### Solution: choosing the biaxial strain in the (001) plane that gives MgAuSb (half-Heusler) its wanted density

Question: which biaxial strain in the (001) plane gives MgAuSb (half-Heusler) a density of 8.406 g/cm³, within 0.010 g/cm³? It is answered by runs with PBEsol in SIESTA 5.4.2. Only the following settings are available: -2, -1, 0, +1 and +2 %.

At +1 %, the first run gives 8.220 g/cm³. So far the result is too low, and stretching a crystal usually lowers its density. This points to -1 % as the next setting. It gives 8.342 g/cm³.

Drawing a straight line through the last two results puts the target at about -2.0 %, so -2 % is run next and gives 8.407 g/cm³. That result is close enough to the target of 8.406 g/cm³, and the search stops after three runs.

Listed below, in order of execution, are the runs described so far.

\begin{tabular}{lr}
\hline
strain (\%) & density (g/cm³) \\
\hline
1 & 8.220 \\
-1 & 8.342 \\
-2 & 8.407 \\
\hline
\end{tabular}